The goal here is to find, among 8 crystals of space group P4_2/mnm, a crystal with a volume per atom of 11.2 Å³, within 0.1 Å³. Each candidate is calculated separately with PET-OMat-S in UPET 0.3.1. The table below lists the mean atomic mass of each candidate, which is already known.

| candidate | mean atomic mass (u) |
|---|---|
| Ta2ZnO6 | 58.14 |
| NbO2 | 41.63 |
| TiO2 | 26.62 |
| VO2 | 27.65 |
| PbO2 | 79.73 |
| ZnBi2O6 | 64.37 |
| CaTa2O6 | 55.33 |
| TaO2 | 70.98 |

Earlier results for crystals of space group P4_2/mnm show that those with a higher mean atomic mass mostly have a larger volume per atom. We use this to guide the choice of the next candidate.

First, we calculate CaTa2O6. The result is 12.9 Å³. The value lies above the target. We therefore choose a crystal with a lower mean atomic mass, namely VO2 (27.65 u), which gives 10.3 Å³. Drawing a straight line through the previous two points, the target should be near a mean atomic mass of 37.23 u. The nearest remaining candidate is NbO2, at 41.63 u, which gives 12.3 Å³. The search ends without finding the crystal. As the rule guiding the search and the results so far suggest, its mean atomic mass should be between 27.65 u and 41.63 u. No candidate that has not yet been tried lies in this interval. Of the crystals computed, VO2 gave the closest value, 10.3 Å³.